At which strain along [0001] under uniaxial stress does the volume per atom of Co3Pd (P-3m1) reach 11.50 Å³, within 0.02 Å³? This is determined here through PBEsol calculations in VASP. Results can be obtained at -3, -1.5, 0, +1.5 and +3 %. Intermediate or additional settings are not available.

The search begins at +3 %, which gives 11.78 Å³. At this stage the result is too high. It is known that stretching a crystal usually gives it more volume. The search therefore moves to +1.5 %, where the value is 11.68 Å³. A straight line through the last two runs reaches the target at about -1.2 %. The nearest available setting, -1.5 %, gives 11.51 Å³. This lies within the tolerance, and the search ends here.